Which of 12 films that contain tellurium has an ionisation energy of 5.048 eV, within 0.040 eV, is examined here with LDA in VASP, the ionisation energy being calculated for one candidate at a time. The calculations were carried out on structures that had already been relaxed with PBEsol.

The band gap of each candidate, known from earlier calculations, is listed in the following table.

| candidate | crystal structure | film | band gap (eV) |
|---|---|---|---|
| GeSnTeS(11-20) | R3m | 4.1 Å | 0.96 |
| In2TeC(11-20) | R3m | 5.9 Å | 0.27 |
| CdTe(10-10) | wurtzite | 7.9 Å | 1.32 |
| Sb4Te3Se3(010) | C2/m | 8.3 Å | 0.82 |
| Sc2GeTe2Se2(100) | Imm2 | 8.4 Å | 0.40 |
| TeO2(101) | P4_12_12 | 4.1 Å | 2.13 |
| CdHgTeSe(11-20) | P3m1 | 6.7 Å | 1.20 |
| Mg5Zn5Te6Se4(110) | – | 11 Å, Se at the surface | 1.62 |
| Pb5Te2Se3(100) | C2/m | 12.7 Å | 0.88 |
| Cd5Te4Se(010) | R3m | 9.1 Å | 1.29 |
| Ge2BiSbTe5(010) | Cm | 6.1 Å | 0.69 |
| Ge2SnTe2Se(010) | Cm | 8.3 Å | 0.28 |

Among films that contain tellurium, a larger band gap has been found in earlier results to go mostly with a higher ionisation energy, and the selection was guided accordingly.

1. Calculation of CdHgTeSe(11-20) as the first candidate yields 5.697 eV.
2. The result lies above the target. Accordingly, Ge2SnTe2Se(010), whose band gap of 0.28 eV is smaller, is calculated next and gives 4.723 eV.
3. A straight line through the last two results places the target at a band gap of about 0.59 eV. Of the remaining candidates, Ge2BiSbTe5(010) comes nearest (0.69 eV) and gives 4.683 eV.
4. Contrary to expectation, the calculation of Ge2BiSbTe5(010) moves the result away from the target. The band gap is thus not all that counts, and the search is continued. To raise the result, a crystal with a larger band gap is selected: GeSnTeS(11-20) (0.96 eV). Its calculation yields 5.022 eV.

This crystal meets the target within the tolerance and is thus the one being looked for.